This section looks for the pressure that gives Ta2Nb2VN5 (C2/m) a lattice parameter c of 7.469 Å, allowing a tolerance of 0.004 Å. The calculations were carried out with PBEsol in VASP. Because the available runs cover just 0, 3, 6 and 9 GPa, the question can only be answered to the resolution of these settings.

The search began with a run at 0 GPa, giving 7.520 Å.
It is known that pressure usually shortens the lattice parameters. As the result up to this point was too high, this pointed towards 3 GPa, which gave 7.497 Å.
A straight line through the last two runs reaches the target at about 6.7 GPa. The nearest available setting is 6 GPa, which gives 7.478 Å.
This is closer but still short of the target, so I moved further in the same direction to 9 GPa, which gives 7.459 Å.
None of the available settings met the tolerance. The target, 7.469 Å, lies between the results for 6 GPa and 9 GPa, two neighbouring settings, and 6 GPa comes closest with 7.478 Å. Drawing a straight line between the two results gives an estimate of about 7.4 GPa for the target.

A summary of each run, in the sequence in which they were made, is given in the table below.

```
pressure (GPa)  c (Å)
0               7.520
3               7.497
6               7.478
9               7.459
```